The question is at which share of In replaced by Sn the lattice parameter a of InN (wurtzite) reaches 3.5835 Å, within 0.0005 Å. We answer it with PBE calculations in VASP. For this question, the choice is limited to 0, 5.56, 12.5 and 25 %, since those are the only settings at which runs are possible.

At 12.5 %, the result is 3.5850 Å. The value is above the target. With only one point we cannot tell the direction, so we try 0 %, which gives 3.5825 Å. From a linear estimate through the last two points, the target should be reached at roughly 5.0 %. Running at the nearest setting, 5.56 %, gives 3.5838 Å. This falls inside the tolerance, so no further runs are needed. In total the search took three runs.